# Search over biaxial strain in the (010) plane for a wanted volume per atom of Ti4Mo4C5 (Cm)

The question addressed is which biaxial strain in the (010) plane gives Ti4Mo4C5 (Cm) a volume per atom of 12.346 Å³ to within 0.020 Å³. The answer comes from a series of r2SCAN calculations in the unnamed code. No runs can be made between the listed settings, which are -1, 0, +1 and +2 %.

The first run, at 0 %, gives 12.017 Å³. The latest result is too low. The next setting is taken from the side indicated by the fact that stretching a crystal usually gives it more volume, so the search proceeds to +1 %, where the value is 12.179 Å³.

From the last two points, a linear estimate places the target at roughly +2.0 %. The run at +2 %, the closest setting on offer, returns 12.346 Å³. This meets the target within the allowed tolerance, and the search ends with three runs in total.